**Screening crystals with the wurtzite structure for a target lattice parameter c**

The search covers 10 crystals with the wurtzite structure and looks for a lattice parameter c of 6.9405 Å, allowing 0.0900 Å. Candidates are calculated singly with RPBE, using Quantum ESPRESSO 7.5. The following table lists the known mean atomic mass of each candidate.

| candidate | mean atomic mass (u) |
|---|---|
| WN | 99 |
| AlN | 20 |
| CdSe | 96 |
| GaN | 42 |
| ZnO | 41 |
| ZnSe | 72 |
| InN | 64 |
| WP | 107 |
| WC | 98 |
| BN | 12 |

The choice is guided by earlier results for crystals with the wurtzite structure, where the lattice parameter c is mostly larger when the mean atomic mass is higher. The search starts with BN, and the calculation gives 4.2333 Å. The result falls short of the target, so the search moves to WC, whose mean atomic mass of 98 u is higher. It gives 6.0091 Å. This is too low, so the next candidate should have a higher mean atomic mass. The choice is WP, whose mean atomic mass is 107 u, and it gives 8.1770 Å. A straight line through the last two results puts the target at a mean atomic mass of about 102 u. Of the remaining candidates, WN comes closest with 99 u, and it gives 6.4743 Å. No crystal found in the search reaches 6.9405 Å, and the workflow therefore closes after four runs. Following the rule used to choose candidates, and in light of the values already computed, the mean atomic mass of the wanted crystal is expected to lie between 99 u and 107 u. None of the untried candidates does, so the search ends with WN's 6.4743 Å as the closest result.